We run VASP 6.6.1 with LAK on Sr2ScNbO6 (I4/m) and change the strain along [100] under uniaxial stress until the volume per atom lands on 13.64 Å³, within 0.02 Å³. Here the calculations cover -1.5, 0, +1.5 and +3 % and no other settings.

At 0 %, our first calculation gives 13.43 Å³. Right now we are too low. Here the physics helps: stretching a crystal usually gives it more volume. That points us to +3 %, which gives 13.65 Å³. That falls inside the tolerance around the target, and we are done after two runs. Interpolating between our runs, exactly 13.64 Å³ lies at about +2.86 %.